Using PBE in Elk 10.4.9, we search for the biaxial strain in the (001) plane that gives RbBr (rock salt) an effective hole mass of 1.346 mₑ, within a tolerance of 0.006 mₑ. The structures used here had already been relaxed with PBEsol. Calculations can be done at -1, 0, +1 and +2 % and at no other settings.

A first run at 0 % comes out at 1.399 mₑ. That is too high, and one run cannot tell us which way to go, so we try +2 % next. It gives 1.463 mₑ. The last two runs, joined by a straight line, point to roughly -1.7 %. We take -1 %, the nearest option, which gives 1.346 mₑ. This lands close enough to 1.346 mₑ, and we stop.